This section follows a search for the strain along [110] under uniaxial stress at which the mean nearest-neighbour distance of VO2 (P4_2/mnm) equals 1.900 Å within 0.001 Å, using r2SCAN in VASP. It is worth keeping in mind that the runs are limited to a fixed set of settings, namely -2.25, -1.5, -0.75 and 0 %.

A first calculation at 0 % yields 1.914 Å. As stretching a crystal usually moves its atoms apart, and the present value is too high, the search moves towards −1.5 %. With this setting we obtain 1.907 Å. The change was in the right direction, yet too small. Going further, to −2.25 %, gives 1.900 Å. The result therefore meets the target of 1.900 Å within the tolerance, and we end the search.